Calculations with PBE+D3(BJ) in GPAW are used to find the pressure at which the lattice parameter a of HfSnS4 (P-3m1) comes to 3.6342 Å, allowing a deviation of 0.0010 Å. It should be understood that results can be obtained solely at 0, 0.5, 1 and 2 GPa.

Starting at 2 GPa, one obtains 3.6045 Å. At this stage the result is too low. It is known that pressure usually shortens the lattice parameters, and the search therefore moves to 0.5 GPa, where the value is 3.6263 Å.

A straight line through the last two runs reaches the target at about -0.04 GPa. The nearest available setting is 0 GPa, which gives 3.6341 Å. The run at 0 GPa, giving 3.6341 Å, satisfies the target of 3.6342 Å. In all, three runs were made.